This exercise finds the pressure giving In8SiGeO16 (P-1) a minimum direct gap of 1.26 eV, within 0.01 eV. All runs are PBE calculations in SIESTA 5.4.2. These calculations start from structures relaxed with PBEsol. Only the settings 0, 2, 4 and 6 GPa are available for runs.

The search begins at 0 GPa, with a result of 1.18 eV.

The first result, taken at an end of the range, was too low. This leaves only one direction open. Running with 2 GPa gives 1.19 eV.

The last step went the right way but not far enough. The next run, at 4 GPa, gives 1.22 eV.

The linear estimate from the last two runs is about 6.7 GPa. We use the closest setting, 6 GPa, and get 1.26 eV.

This falls within the tolerance. The search is complete after four runs.